The ionisation energy should be 10.03 eV, within 0.20 eV. Candidates: 12 films that contain fluorine, calculated in turn with PBEsol in VASP.

Each candidate's band gap is already known from earlier calculations, as listed below.

```
candidate       crystal structure    film  band gap (eV)
LaVN2F2(110)                 Imma  10.7 Å           1.46
SrZnAsF(100)               P4/nmm   8.1 Å           1.07
ZnSnF6(10-10)                 R-3   6.0 Å           2.45
RbAsF6(11-20)                 R-3   7.6 Å           5.39
K2MnF4(001)                I4/mmm  19.7 Å           1.03
Cs2NaFeF6(110)              Fm-3m   9.2 Å           0.83
KF(001)                 rock salt  21.2 Å           5.36
Li2MnO2F(010)                  Cc  13.1 Å           0.26
Na2HF(110)                 P4/mmm   9.4 Å           3.68
PtF4(100)                    Fdd2  13.9 Å           0.89
K2MgH2F2(001)              I4/mmm  13.3 Å           3.56
AlF3(10-10)                  R-3c   5.7 Å           5.96
```

In earlier results for films that contain fluorine, band gap and ionisation energy mostly rise together: a larger band gap goes with a higher ionisation energy. The next candidate is chosen on that basis.

Na2HF(110) is calculated first and gives 4.36 eV. The result is too low. Moving to a larger band gap, AlF3(10-10) at 5.96 eV gives 9.90 eV. This crystal matches the target within the tolerance, which ends the search after two runs.